To determine the biaxial strain in the (0001) plane at which HgCdSe2 (P3m1) attains a mean nearest-neighbour distance of 2.677 Å, within 0.001 Å, a series of PET-MAD-S 1.6 calculations was carried out in UPET 0.3.1. Only the settings -1, -0.5, 0, +0.5 and +1 % can be examined, as the runs are restricted to these values.

A first run at 0 % produces 2.668 Å. It is known that stretching a crystal usually moves its atoms apart. As the result so far was too low, the search continued with +0.5 %, yielding 2.672 Å. According to a linear estimate from the last two runs, the target lies near +1.12 %. At +1 %, the nearest setting available, the calculation yields 2.677 Å. This lies within the tolerance, and the search ended there.